Screening crystals that contain zinc for a target minimum direct gap

To find a minimum direct gap of 1.034 eV within 0.080 eV among 12 crystals that contain zinc, candidates are calculated one at a time with PBE+D3 in CP2K 2026.2. The calculations use structures previously relaxed with PBEsol. Known values of mean atomic mass for the candidates are given below.

```
candidate        mean atomic mass (u)
ZnCdTe2 (P-4m2)                 108.2
MgZnO2 (C2/m)                    30.4
MgZn4CdO6 (C2)                   41.2
ZnCdTe2 (I-42d)                 108.2
Zn3CdO4 (Cm)                     46.6
CaZn3O4 (R3m)                    37.5
MgZn2O3 (Immm)                   33.8
MgZn3O4 (I-42m)                  35.6
MgZn4O5 (R3m)                    36.6
MgZn5O6 (P31m)                   37.3
MgZn3O4 (Cm)                     35.6
ZnHgSeS (R3m)                    94.3
```

Since earlier results for crystals that contain zinc show that a higher mean atomic mass mostly goes with a smaller minimum direct gap, the choice follows this trend.

The first candidate, MgZnO2, gives 2.361 eV. Being too high, the result calls for a higher mean atomic mass. ZnHgSeS, with 94.3 u, gives 0.266 eV. Being too low, the result calls for a lower mean atomic mass. MgZn4CdO6, with 41.2 u, gives 0.798 eV. Since the result is too low, we turn to a lower mean atomic mass and take MgZn2O3 (33.8 u). It gives 2.352 eV. The straight line through the last two results reaches the target near a mean atomic mass of 40.1 u. The nearest candidate left is CaZn3O4 (37.5 u), with 1.089 eV. This is the crystal sought, and the search ends.